## Screening crystals that contain beryllium by band gap: a guide for beginners

In this example we have 13 crystals that contain beryllium and want to find one whose band gap is 9.40 eV, within 0.30 eV. The band gap is calculated for one candidate at a time, using G0W0@PBE in VASP 6.6.1. The structures used here were not relaxed with the same method but had been relaxed beforehand with PBE.

We already know the mean atomic mass for all candidates, and it is listed below.

\begin{tabular}{lrr}
\hline
candidate & structure & mean atomic mass (u) \\
\hline
BeCd2SeS2 & P3m1 & 62.82 \\
ZnBe3O4 & Amm2 & 19.55 \\
BeBr2 & P3\_121 & 56.27 \\
BeO & zinc blende & 12.51 \\
BeCdHgTe3 & P3m1 & 117.47 \\
BeF2 & P6\_222 & 15.67 \\
CsBe2BO3F2 & R32 & 27.53 \\
BeTe & wurtzite & 68.31 \\
BeF2 & fluorite & 15.67 \\
Sc3BePS4 & P-43m & 33.68 \\
Sc2BeP2Te & P-6m2 & 48.08 \\
BeSe & P4\_2/mnm & 43.99 \\
Be2TeS & P-4m2 & 44.42 \\
\hline
\end{tabular}

A helpful pattern comes from earlier results for crystals that contain beryllium: when the mean atomic mass is higher, the band gap is mostly smaller. We use this to decide where to look.

1. Our first choice is Sc3BePS4. Its band gap turns out to be 2.29 eV.
2. The result is too low. Following our rule, we turn to BeO, which has a lower mean atomic mass of 12.51 u, and obtain 9.36 eV.

This crystal therefore meets the target of 9.40 eV within the tolerance, and the search stops after two runs.